The search covers 10 crystals that contain niobium, looking for a mean nearest-neighbour distance of 2.8622 Å give or take 0.0300 Å. Each candidate is calculated in turn, with PBE in CP2K. Known in advance for every candidate is its mean atomic mass, given here.

| candidate | structure | mean atomic mass (u) |
|---|---|---|
| NbNiSi2Ge2 | C2 | 58.84 |
| TaNbP2 | Cm | 83.95 |
| NbIr | Pmma | 142.56 |
| ZrHfTaNb2N5 | Imm2 | 70.65 |
| NbWO4 | I-4m2 | 56.79 |
| YNbSi2O8 | I-4 | 30.50 |
| SrSc2NbO6 | R32 | 36.64 |
| HfTiNb2N4 | P2/m | 58.52 |
| NbAlWC | P-6m2 | 78.93 |
| ZrNb3 | P2/m | 92.49 |

Earlier results for crystals that contain niobium show that those with a higher mean atomic mass mostly have a larger mean nearest-neighbour distance. This guides the choice here, though the rule is drawn from crystals that contain niobium only.

For NbWO4, the first candidate, the mean nearest-neighbour distance is 2.0023 Å. Too low. The next candidate should have a higher mean atomic mass, so ZrNb3 (92.49 u) is tried. It gives 2.8546 Å. This is the crystal that was looked for, so the search ends here.